Task: find the pressure at which the volume per atom of Ta3Ru2 (P4/mmm) reaches 15.816 Å³, within 0.010 Å³. Calculations with PBEsol in VASP 6.6.1 answer this. The available settings are 0, 1.5, 3 and 4.5 GPa, and nothing in between can be run.

A first calculation at 0 GPa returns 15.903 Å³. So far the result is too high, and pressure lowers the volume per atom. That points to 1.5 GPa, which gives 15.813 Å³. That is within the tolerance of the target, so the search ends. Exactly 15.816 Å³ lies at about 1.45 GPa, interpolating between runs.